Screening bismuth-doped crystals that contain selenium by change in volume per atom

We search 14 bismuth-doped crystals that contain selenium for a change in volume per atom of 1.31 %, with a tolerance of 0.08 %. Candidates are calculated one by one using r2SCAN+rVV10 in the unnamed plane-wave code. Previous calculations provide the distance to the site's neighbours of each candidate. The table lists them.

| candidate | crystal structure | defect | mean distance to neighbours (Å) |
|---|---|---|---|
| ThGeSe | I4/mmm | Bi-doped, cell of 30 atoms | 3.10 |
| Ge4TeSeS2 | Pm | Bi-doped, cell of 32 atoms | 2.79 |
| PdSe2 | Pa-3 | Bi-doped, cell of 24 atoms | 2.70 |
| Hg5Te2Se2S | Cm | Bi-doped, cell of 30 atoms | 2.89 |
| Ge2Sb4Te7Se | Cm | Bi-doped, cell of 28 atoms | 3.10 |
| GeSe2 | I-42d | Bi-doped, cell of 48 atoms | 2.72 |
| Mo2TeSeS2 | P3m1 | Bi-doped, cell of 36 atoms | 2.85 |
| Ga3Se2S | P3m1 | Bi-doped, cell of 36 atoms | 2.65 |
| Ge7SnSe8 | Cm | Bi-doped, cell of 32 atoms | 2.78 |
| GeSe | Pnma | Bi-doped, cell of 32 atoms | 2.79 |
| SnPb3Te3Se | P4/mmm | Bi-doped, cell of 32 atoms | 3.14 |
| Ga2Se3 | I4_1md | Bi-doped, cell of 40 atoms | 2.71 |
| Hf3WSe8 | Pmm2 | Bi-doped, cell of 24 atoms | 3.17 |
| Hf2Te3Se | P3m1 | Bi-doped, cell of 24 atoms | 3.16 |

The search is guided by earlier results for bismuth-doped crystals that contain selenium: where the distance to the site's neighbours is larger, the change in volume per atom is mostly smaller.

The search begins with Bi-doped Hg5Te2Se2S, which gives 2.17 %. The value is too high. Bi-doped ThGeSe, with a larger distance to the site's neighbours of 3.10 Å, comes next and gives 1.36 %. With this result the target of 1.31 % is met, and the search among the crystals is complete.